Share of O replaced by S required for a target volume per atom in MgO (rock salt)

For MgO (rock salt), runs with PBE in Quantum ESPRESSO were used to locate the share of O replaced by S that gives a volume per atom of 12.058 Å³ ± 0.400 Å³. Results exist for the settings 0, 25, 50 and 100 % only. Intermediate settings were not computed.

The run at 0 %, the first of the series, gives 9.635 Å³. A value that is too low at the outermost setting leaves only one direction open. This was the outcome of the first run, and the search continued with 25 %, which gave 12.003 Å³. This is within the tolerance, and the search ends here.